Among 16 crystals of space group P-6m2 that contain tin, one with a volume per atom of 15.706 Å³ within 0.500 Å³ is sought. The calculations use PBEsol in VASP, one candidate at a time. Below, each candidate is listed with its known mean atomic mass.

| candidate | mean atomic mass (u) |
|---|---|
| Sc2NiSnO6 | 36.33 |
| InCuSn2 | 103.95 |
| NiCuSn2 | 89.91 |
| Ga2CuSnN4 | 47.22 |
| TbSnAs | 117.52 |
| Cu3Au3Sn2 | 127.37 |
| MgInAu2Sn | 130.35 |
| Ag3Pd3Sn2 | 110.04 |
| Zr2SnO3 | 58.19 |
| InAgSn2 | 115.03 |
| SiSn | 73.40 |
| MgMn6Ge5Sn | 64.29 |
| Fe2GeSn | 75.76 |
| LaCeCu2Sn2 | 107.26 |
| LaCeRu2Sn2 | 119.76 |
| InAuSn2 | 137.30 |

In earlier results for crystals of space group P-6m2 that contain tin, mean atomic mass and volume per atom mostly rise together: a higher mean atomic mass goes with a larger volume per atom. This guides the choice.

A first calculation on Sc2NiSnO6 yields 11.694 Å³.

Since the result is too low, Zr2SnO3 is chosen next for its higher mean atomic mass of 58.19 u, and it gives 13.945 Å³.

Joining the last two results by a straight line gives a mean atomic mass of about 75.29 u. Fe2GeSn, with 75.76 u, is nearest among those left and yields 15.570 Å³.

With this result the crystal that was looked for has been found.